The aim is to find the biaxial strain in the (001) plane at which Sn3Pb3SeS5 (Cm) has a volume per atom of 24.188 Å³, to within 0.050 Å³. The runs use PBEsol in the unnamed code. The available settings are -4.5, -3, -1.5 and 0 %, and no others.

Run one is at 0 % and yields 25.227 Å³. The value so far is too high. Since stretching a crystal usually gives it more volume, the next setting to try is -3 %. It gives 24.513 Å³. The last two runs, joined by a straight line, point to about -4.4 %. So the next run is at -4.5 %, the nearest setting available, and it gives 24.219 Å³. That matches 24.188 Å³ within the tolerance, so no more runs are needed.